# Screening films that contain lead by surface energy

The task: find one of 12 films that contain lead whose surface energy is 0.55 J/m², within 0.03 J/m². We calculate candidates one by one with MACE-MPA-0 in MACE 0.3.16.

We already know the mean nearest-neighbour distance of every candidate from earlier calculations. Here they are.

```json
[
  {"candidate": "Ba2PbAs2(100)", "crystal structure": "Cmc2_1", "film": "4.5 Å", "mean nearest-neighbour distance (Å)": 3.02},
  {"candidate": "Pb2SeS(11-20)", "crystal structure": "R-3m", "film": "6.5 Å", "mean nearest-neighbour distance (Å)": 2.90},
  {"candidate": "Si5Pb3(11-20)", "crystal structure": "R3m", "film": "10.7 Å", "mean nearest-neighbour distance (Å)": 2.53},
  {"candidate": "Pb5Te2Se3(100)", "crystal structure": "C2/m", "film": "12.9 Å", "mean nearest-neighbour distance (Å)": 3.00},
  {"candidate": "SnPb3O6(11-20)", "crystal structure": "R-3", "film": "8.9 Å", "mean nearest-neighbour distance (Å)": 2.14},
  {"candidate": "GeSn2Pb3(010)", "crystal structure": "Imm2", "film": "13.9 Å", "mean nearest-neighbour distance (Å)": 2.82},
  {"candidate": "Sr2Ag2PbAs(11-20)", "crystal structure": "P-6m2", "film": "7.1 Å", "mean nearest-neighbour distance (Å)": 2.88},
  {"candidate": "SnPb4Te3S2(11-20)", "crystal structure": "R-3m", "film": "4.4 Å", "mean nearest-neighbour distance (Å)": 2.88},
  {"candidate": "LiGaPb2O6(10-10)", "crystal structure": "P-31m", "film": "9.3 Å", "mean nearest-neighbour distance (Å)": 1.95},
  {"candidate": "SnPb2Te2Se(11-20)", "crystal structure": "P-3m1", "film": "8.9 Å", "mean nearest-neighbour distance (Å)": 2.95},
  {"candidate": "Hf2SiPb(100)", "crystal structure": "Pmn2_1", "film": "7.9 Å", "mean nearest-neighbour distance (Å)": 2.73},
  {"candidate": "MgPb(001)", "crystal structure": "Pmma", "film": "5.3 Å", "mean nearest-neighbour distance (Å)": 3.19}
]
```

The choice follows a trend from earlier results for films that contain lead: a larger mean nearest-neighbour distance mostly comes with a lower surface energy.

1. We start with SnPb2Te2Se(11-20). The result is 0.19 J/m².
2. The result lies below the target. The next candidate needs a smaller mean nearest-neighbour distance. We take Si5Pb3(11-20) (2.53 Å) and get 0.51 J/m².
3. This is too low. So we pick a crystal with a smaller mean nearest-neighbour distance: SnPb3O6(11-20), with 2.14 Å. It gives 0.64 J/m².

Compare the remaining candidates with the range from 2.14 Å to 2.53 Å. The results so far and the search rule put the wanted mean nearest-neighbour distance inside this range. No untried candidate lies inside it. The search therefore ends without a result. Of the crystals computed, Si5Pb3(11-20) gives the closest value, 0.51 J/m².